# AlB3N4 (Pmm2): search over pressure for a target volume per atom

Calculations with rev-vdW-DF2 in VASP were used to find the pressure that brought the volume per atom of AlB3N4 (Pmm2) to 9.03 Å³, within 0.05 Å³. We could run the calculations at 0, 1.5, 3, 4.5 and 6 GPa, and at no other settings.

The series began at 0 GPa, with a result of 9.64 Å³.

Result too high. Because pressure lowers the volume per atom, the search moved to 1.5 GPa, which returned 9.30 Å³.

A straight line through the last two runs reached the target at about 2.7 GPa. The nearest available setting was 3 GPa, which gave 9.05 Å³.

That met the target within the tolerance. The search was closed after three runs.

Each run described above is listed here in the order it was done.

| pressure (GPa) | volume per atom (Å³) |
|---|---|
| 0 | 9.64 |
| 1.5 | 9.30 |
| 3 | 9.05 |